### Crystals of space group Amm2 that contain oxygen screened for a target effective hole mass

Target: effective hole mass of 0.396 mₑ, within 0.050 mₑ, among 12 crystals of space group Amm2 that contain oxygen. Method PBE, program unnamed, one candidate per run. Values of band gap for the candidates are known from earlier calculations and are given in the following table.

\begin{tabular}{lr}
\hline
candidate & band gap (eV) \\
\hline
NaYZr2O6 & 3.442 \\
NaScZr2O6 & 3.188 \\
CaHf2SnO6 & 3.308 \\
CaTi2PbSeO5 & 1.164 \\
MgZnCd2O4 & 0.603 \\
TaPb2BiO6 & 1.903 \\
KYZr2O6 & 3.715 \\
VGe2SbO6 & 1.581 \\
Zr2TiPb3O9 & 2.695 \\
MgBe3O4 & 5.272 \\
YTaPb2O6 & 2.841 \\
LiYZr2O6 & 3.510 \\
\hline
\end{tabular}

Among crystals of space group Amm2 that contain oxygen, earlier results indicate that a larger band gap mostly goes with a larger effective hole mass. The choice of candidates was guided by this. YTaPb2O6 is calculated first: 0.765 mₑ. Since the result is too high, TaPb2BiO6 follows, its band gap being smaller at 1.903 eV. It gives 0.687 mₑ. Too high. Next is CaTi2PbSeO5, whose band gap is smaller (1.164 eV). Result: 0.580 mₑ. To bring the value down, MgZnCd2O4 is calculated (band gap 0.603 eV, smaller): 0.403 mₑ. With this result the search ends, since this crystal is the one being looked for.